The question is which of 8 crystals of space group P4/mmm that contain oxygen has a density of states at the Fermi level of 0.59 states/eV per atom, within 0.01 states/eV per atom. The density of states at the Fermi level is calculated for one candidate at a time with PBEsol in GPAW 26.7.0.

Below are the candidates together with their mean atomic mass, which is known already.

```
candidate  mean atomic mass (u)
Ba2ZrNbO6                    55
BaSrV2O6                     42
CdPbO2                       88
BaSrW2O6                     69
BaSrTa2O6                    68
ZnFeO2                       38
ZnCuO2                       40
ZnCdO2                       52
```

Among crystals of space group P4/mmm that contain oxygen, earlier results indicate that a higher mean atomic mass usually goes with a lower density of states at the Fermi level. That trend is used to guide the search.

The search begins with BaSrW2O6, for which the density of states at the Fermi level is 0.32 states/eV per atom.

As the result lies below the target, the search continues with ZnCuO2, where the mean atomic mass is lower at 40 u, and obtains 0.36 states/eV per atom.

The result is too low, so a crystal whose mean atomic mass is lower comes next. That is ZnFeO2 (38 u), which gives 0.59 states/eV per atom.

This is the one we were after, which ends the search after three runs.